The aim is to find the thickness of a film with (100) faces at which HfO2 (P4_2/nmc) has an ionisation energy of 5.711 eV, within 0.040 eV. Method: PBE in CP2K. The search is limited to 5.3, 8.9, 12.4 and 16 Å, as runs at other settings are not possible.

The first run, at 8.9 Å, gives 5.087 eV. The result is too low, and a single run cannot tell which way to move. At 12.4 Å it is 5.576 eV. Right direction, too short a step. The next run goes on to 16 Å and gives 5.714 eV. Close enough to the target. Search finished after three runs.